Among 11 crystals of space group P6_3/mmc, a crystal with a basal-plane thermal expansion coefficient at 300 K of 11 ×10⁻⁶/K, within 1 ×10⁻⁶/K, was sought by calculating the basal-plane thermal expansion coefficient at 300 K of one candidate after another with PBEsol in VASP 6.6.1.

Earlier calculations give the bulk modulus for each candidate, as shown below.

```
candidate  bulk modulus (GPa)
BaAuSb                   51.5
LiO                      78.6
BaLiSb                   33.0
NaNbS2                   83.1
GaAgO2                  155.8
BaAgSb                   45.6
AlInO3                  196.9
GaCuO2                  167.4
InAgO2                  123.6
K3As                     14.2
GaAuO2                  174.9
```

For crystals of space group P6_3/mmc, earlier calculations indicate that the basal-plane thermal expansion coefficient at 300 K is mostly smaller where the bulk modulus is higher. The search made use of this.

A calculation for K3As, the first candidate, yields 37 ×10⁻⁶/K. This is too high, so a crystal with a higher bulk modulus is taken next: AlInO3, with a bulk modulus of 196.9 GPa. It gives 7 ×10⁻⁶/K. A straight line through the last two results puts the target at a bulk modulus of about 172.5 GPa. Of the remaining candidates, GaAuO2 comes closest with 174.9 GPa, and it gives 9 ×10⁻⁶/K. A linear estimate from the two latest results places the target near a bulk modulus of 152.9 GPa. The nearest remaining crystal is GaAgO2 (155.8 GPa), which yields 10 ×10⁻⁶/K. Its result meets the target of 11 ×10⁻⁶/K within the tolerance, which identifies it as the crystal sought.